## Finding the share of Se replaced by S at which WSe2 (P6_3/mmc) reaches a target volume per atom

Using rev-vdW-DF2 in VASP, we search for the share of Se replaced by S at which the volume per atom of WSe2 (P6_3/mmc) equals 17.928 Å³ to within 0.100 Å³. The calculations, however, can be carried out only at 0, 12.5, 50, 87.5 and 100 %, so any answer has to come from among these settings.

The search opens with a run at 0 %, which gives 20.609 Å³. A value that is too high at an end of the range tells us which way to go, since settings exist on one side only. The next step is 12.5 %, and this run gives 20.291 Å³. We are moving in the right direction but have not gone far enough. Continuing to 50 %, we obtain 19.386 Å³. The last step went in the right direction but not far enough, so we move further on, to 100 %. It gives 17.980 Å³. That falls within the tolerance, so no further runs are needed, and the search is complete after four runs.

All of the runs described above appear in the table below, which keeps them in the order in which they were made.

```
share replaced (%),volume per atom (Å³)
0,20.609
12.5,20.291
50,19.386
100,17.980
```